Among 14 crystals that contain scandium, which one has a band gap of 4.17 eV to within 0.20 eV? I find out by calculating candidates one by one with optB88-vdW, in VASP 6.6.1. The structures used here had been relaxed beforehand with PBE, not with the method of the calculations themselves. The table below gives the known mean atomic mass of all candidates.

| candidate | structure | mean atomic mass (u) |
|---|---|---|
| ScAl3O6 | P-3m1 | 22.2 |
| Sc3GaO6 | R3 | 30.1 |
| Sc4Zr3O12 | R-3 | 34.0 |
| Y2Sc3In3N8 | Cmm2 | 48.1 |
| Sc4Ti3O12 | R-3 | 27.1 |
| Sc5Ru3 | P6_3/mcm | 66.0 |
| Sc3InN | Pm-3m | 52.7 |
| Sc2AsPO8 | I-4m2 | 27.0 |
| KScHg2F8 | Cm | 53.1 |
| YScInN3 | Imm2 | 48.5 |
| ScVSi2 | Pmn2_1 | 38.0 |
| Sc4Zr2TiO12 | R-3 | 31.7 |
| ScCuTe2 | R-3m | 90.9 |
| LiMg2Sc3In2 | P-4m2 | 52.5 |

The choice is guided by a trend seen earlier for crystals that contain scandium. Where the mean atomic mass is higher, the band gap is mostly smaller.

Beginning with YScInN3, I get 1.24 eV.

The value falls short of the target. Next comes ScAl3O6, with a lower mean atomic mass of 22.2 u, and it gives 4.14 eV.

The search is complete after two runs, since this is the crystal sought.